### Finding a target Young's modulus among crystals that contain antimony

Goal: a Young's modulus of 178 GPa, within 5 GPa. Candidates: 12 crystals that contain antimony. Method: MACE-MPA-0 in MACE 0.3.16, one candidate per run. Earlier calculations give the volume per atom of each candidate:

| candidate | structure | volume per atom (Å³) |
|---|---|---|
| AlGaSbP | Pmm2 | 24.826 |
| BaCa2Sb2 | Cmc2_1 | 36.538 |
| BiSbP2O10 | P-1 | 13.755 |
| AlIn3SbN3 | R3m | 18.129 |
| TaNb3Sb4 | Pmm2 | 21.518 |
| Al5SbAs4 | Cm | 24.426 |
| Ni4Sb3S5 | R3 | 17.081 |
| Ga3In2Sb5 | R3m | 32.307 |
| Al2GaSb3As4P2 | Cm | 24.584 |
| Ag3Ir3Sb2 | P4mm | 17.735 |
| Y3Sb2P | Immm | 27.448 |
| Fe2Co4SiSb | R-3m | 12.128 |

Among crystals that contain antimony, earlier results link volume per atom and Young's modulus: those with a larger volume per atom mostly have a lower Young's modulus. This helps us pick. First candidate: Al5SbAs4. Result: 84 GPa. The result is below the target. Next: a crystal with a smaller volume per atom, namely Fe2Co4SiSb (12.128 Å³). Result: 174 GPa. So this is the crystal we were looking for.